# Screening sheets that contain tellurium for a given ionisation energy

We search 16 sheets that contain tellurium for an ionisation energy of 5.602 eV, within 0.040 eV. Each candidate is calculated in turn with r2SCAN+rVV10 in VASP 6.6.1. Before these calculations, the structures were relaxed with a different method, PBE+D3(BJ). Earlier calculations give the band gap of each candidate. The table lists these values.

```
candidate            form  band gap (eV)
Bi2Te2S          2 layers          0.772
W2TeSe3          2 layers          1.135
GaTe         single layer          1.811
Bi2Te3       single layer          1.357
Sc2Te3           2 layers          0.585
BiSb3Te2Se4      2 layers          0.681
As2Te3           3 layers          0.578
Bi2TeSe2     single layer          1.516
BiSb3Te5Se       2 layers          0.496
Sb2Te2O          2 layers          0.515
MnBi2Te2Se2      2 layers          1.122
GaInTe2      single layer          1.783
MnBiSbTe4    single layer          0.772
Bi4Te4SeS        2 layers          0.732
Bi2Sb2Te5Se      2 layers          0.524
Bi3SbTe6     single layer          1.193
```

Among sheets that contain tellurium, earlier results link a larger band gap to a higher ionisation energy in most cases. This guides the search. The first candidate is Bi4Te4SeS. Its ionisation energy comes out at 5.285 eV. This lies below the target. We therefore try MnBi2Te2Se2, whose band gap is larger, at 1.122 eV. Its result is 5.440 eV. From the last two results, a linear estimate gives a band gap of about 1.530 eV. Among the remaining crystals, Bi2TeSe2 is nearest, at 1.516 eV. The calculation gives 6.191 eV. A straight line through the last two results puts the target at a band gap of about 1.207 eV. Of the crystals left, Bi3SbTe6 comes nearest, with 1.193 eV. It gives 5.448 eV. A linear estimate from the last two results points to a band gap near 1.260 eV. The closest remaining candidate is Bi2Te3 (1.357 eV). Its result is 5.602 eV. The crystal matches the target within the tolerance. The search ends.